At which biaxial strain in the (0001) plane does the in-plane stress of WSeS (P-6m2) come to 1.25 GPa, to within 0.30 GPa? This question is addressed through rev-vdW-DF2 calculations carried out in VASP. It should be noted that results can be obtained only at -1, -0.5, +0.5 and +1 %.

The initial run was made at -0.5 % and produced -1.31 GPa. It is established that more stretching needs more tensile stress. Given that the value so far is too low, the next setting to examine is +0.5 %, and its result is 1.27 GPa. The search is therefore complete, having required two runs in total.